Tuning the uniaxial stress of SnPb3Te3Se (P4/mmm) by changing the strain along [110] under uniaxial stress

Suppose we need the uniaxial stress of SnPb3Te3Se (P4/mmm) to be −0.5 GPa, to within 0.1 GPa. At which strain along [110] under uniaxial stress does that happen? Calculations with PET-OMAD-S in UPET can tell us. Before you choose, check which settings are available. The calculations exist only for -1, -0.5, +0.5 and +1 %.

Starting at −1 %, the result is −1.2 GPa.

So far the value is too low. Since more stretching needs more tensile stress, the next setting should lie on the side this points to, so we try −0.5 %. It gives −0.6 GPa.

Here the result matches the target of −0.5 GPa within the tolerance, and the search ends.